### Matching the density of MgZnO2 (P3m1) to a target value through the biaxial strain in the (11-20) plane

For MgZnO2 (P3m1), the biaxial strain in the (11-20) plane giving a density of 4.012 g/cm³ (within 0.009 g/cm³) is determined by a series of MACE-MPA-0 runs in MACE. No settings other than 0, +1, +2 and +3 % were considered in the runs.

Starting at 0 %, a value of 4.120 g/cm³ is obtained. It is known that stretching a crystal usually lowers its density. As the current value is too high, +1 % is run next and gives 4.079 g/cm³. Linear estimation from the last two results gives about +2.6 %. At +3 %, the nearest setting available, 3.988 g/cm³ is obtained. As the target falls between the values obtained at +1 % and +3 %, +2 % is chosen next, lying between them. The result is 4.034 g/cm³. The target of 4.012 g/cm³ falls between the results for +2 % and +3 %, which are adjacent settings, yet neither result is within the tolerance. +2 % comes closest, at 4.034 g/cm³. A straight line between the two results gives about +2.5 %.